Which biaxial strain in the (001) plane brings the volume per atom of ZrSn2Pb3O9 (Pmm2) to 13.98 Å³? We accept anything within 0.02 Å³. To find out, we run r2SCAN in the unnamed code. The catch is that runs exist for -0.5, 0, +0.5 and +1 % and for nothing in between.

Start with 0 %. The value comes out at 14.03 Å³. The value came out too high. What we know is that stretching a crystal usually gives it more volume. So -0.5 % is the sensible next step. It gives 13.95 Å³. The search ends without a match. The results for -0.5 % and 0 % lie on either side of 13.98 Å³. These settings are neighbours, and neither is within the tolerance. -0.5 % is closest, with 13.95 Å³. Between them, a straight line crosses the target at about -0.31 %.